Crystals that contain manganese selected by their maximum atomic spin moment

Using LDA+SOC in VASP, we calculate the maximum atomic spin moment of 8 crystals that contain manganese one at a time until one reaches 1.8 μB, within 0.1 μB. Before these calculations, the crystal structures had been relaxed with r2SCAN.

The density of states near the Fermi level of every candidate is already known from earlier calculations and is collected below.

\begin{tabular}{lr}
\hline
candidate & DOS within 0.2 eV of the Fermi level (states/eV per atom) \\
\hline
MnAg3 (Cu3Au type) & 0.83 \\
MnCu3 (Cu3Au type) & 0.88 \\
Mn3Ge (P6\_3/mmc) & 1.49 \\
MnPt3 (Cu3Au type) & 0.92 \\
Mn2N (P-31m) & 0.99 \\
Mn2SiGe (P2\_1) & 0.88 \\
MnAu3 (Cu3Au type) & 0.74 \\
Mn6AlNi (Pm-3) & 1.94 \\
\hline
\end{tabular}

The choice of candidates is guided by earlier results for crystals that contain manganese, in which a higher density of states near the Fermi level usually came with a smaller maximum atomic spin moment.

A first calculation on MnCu3 yields 3.4 μB. This is too high, so a crystal with a higher density of states near the Fermi level is chosen next: Mn3Ge, with a density of states near the Fermi level of 1.49 states/eV per atom. It gives 1.9 μB. The search thus ends with this crystal, which matches the target of 1.8 μB within the tolerance. In total it took two runs.